Search for the biaxial strain in the (001) plane at which LaCuSO (P4/nmm) reaches a set mean nearest-neighbour distance

The question is at which biaxial strain in the (001) plane the mean nearest-neighbour distance of LaCuSO (P4/nmm) reaches 2.3792 Å, within 0.0010 Å. I answer it with PBEsol calculations in CP2K 2026.2. The set of settings I can compute is fixed to -2, -1, 0, +1 and +2 %, and no other setting can be checked.

At 0 %, the first calculation yields 2.3734 Å. The last run left the value too low. Given that stretching a crystal usually moves its atoms apart, the next setting should be +1 %. With it I get 2.3797 Å. This is close enough to 2.3792 Å, so no further run is needed. Interpolating between the runs, I would expect exactly 2.3792 Å at about +0.92 %.